We want the biaxial strain in the (0001) plane at which Mg2Cu3Au (R-3m) has a density of 7.60 g/cm³. A deviation of up to 0.01 g/cm³ is acceptable. The calculations use PBE in VASP. Only the settings -0.75, 0, +0.75 and +1.5 % are open to us.

The search starts at 0 %, which gives 7.68 g/cm³. At this point the value is too high. A known fact helps here: stretching a crystal usually lowers its density. It points the search toward +1.5 %. The value for +1.5 % is 7.54 g/cm³. Fitting a straight line to the last two runs gives about +0.86 %. So the next run is at +0.75 %. It gives 7.61 g/cm³. The result is close enough to 7.60 g/cm³. The search is complete after three runs.